Adjusting the biaxial strain in the (100) plane to set the volume per atom of ZnCd2Te2Se (Imm2)

For ZnCd2Te2Se (Imm2), the aim was to find the biaxial strain in the (100) plane at which the volume per atom came to 30.3 Å³, to within 0.1 Å³. This was done by calculations with PBEsol, using Quantum ESPRESSO. Only the settings 0, +1, +2 and +3 % were open to calculation.

The value obtained in the first run, at +2 %, was 30.7 Å³.
So far the result had been too high. It is known that stretching a crystal usually gives it more volume. The search therefore moved to +1 %, and this gave 30.4 Å³.
The result was therefore close enough to the target of 30.3 Å³, and no further runs were made.